**Searching crystals of space group P3m1 that contain copper for a target formation energy**

We look for a crystal with a formation energy of −0.4433 eV/atom, give or take 0.0100 eV/atom, among 8 crystals of space group P3m1 that contain copper. Each candidate is calculated in turn with PBEsol in the unnamed code.

The candidates and their mean nearest-neighbour distance, as known from earlier calculations, are these:

| candidate | mean nearest-neighbour distance (Å) |
|---|---|
| InNiCu | 2.54 |
| MgCu3Se2S2 | 2.28 |
| GaCuS2 | 2.23 |
| Al6CoNiCu2 | 2.42 |
| Al2CuRh | 2.50 |
| GaCuSe2 | 2.37 |
| GaCuO2 | 1.90 |
| Ni3Cu3SeS5 | 2.20 |

For crystals of space group P3m1 that contain copper, earlier calculations show that the formation energy is mostly higher where the mean nearest-neighbour distance is larger. We made use of this trend when choosing candidates.

First we calculate GaCuSe2 and obtain −0.3757 eV/atom. The result is above the target. We therefore pick MgCu3Se2S2, whose mean nearest-neighbour distance is smaller at 2.28 Å, and obtain −0.4236 eV/atom. The next candidate is chosen with a straight line through the last two results, which meets the target at a mean nearest-neighbour distance of about 2.24 Å. This is closest to GaCuS2 (2.23 Å), which gives −0.5241 eV/atom. After three runs, the search ends without a match. The results so far and the rule that guided the search both point to a wanted crystal with a mean nearest-neighbour distance between 2.23 Å and 2.28 Å, but none of the candidates not yet tried falls in that range. The closest result was that of MgCu3Se2S2, at −0.4236 eV/atom.